Looking for the thickness of a film with (111) faces that puts the band gap of CdF2 (fluorite) at 3.95 eV to within 0.01 eV, using r2SCAN calculations in the unnamed code. The available settings are limited to 9.5, 12.7, 15.8 and 19 Å, and the answer must be sought among these.

We started at 15.8 Å and got 3.91 eV.

Below target. A second run at 9.5 Å should show the direction. It gives 3.99 eV.

9.5 Å and 15.8 Å enclose the target. Trying 12.7 Å, which sits between them, gives 3.95 eV.

Good enough. At 12.7 Å the result is 3.95 eV, so we stop here after three runs.